**Search over biaxial strain in the (100) plane for a target volume per atom in ZrTaNb4N6 (C2/m)**

The aim here is to find the biaxial strain in the (100) plane at which the volume per atom of ZrTaNb4N6 (C2/m) reaches 10.78 Å³ within 0.02 Å³, using PBEsol calculations in VASP. Runs are available at -1, 0, +1 and +2 % and at no other settings, which means the setting in question can only be one of these.

The initial run is made at 0 % and gives 10.72 Å³. It is known that stretching a crystal usually gives it more volume. With the current value too low, this pointed the search toward +1 %, and the run there gave 10.82 Å³. The settings 0 % and +1 % sit next to each other and their results enclose 10.78 Å³, but both fall outside the tolerance. Of the two, +1 % comes closest, at 10.82 Å³. A straight line drawn between the results meets the target at roughly +0.6 %.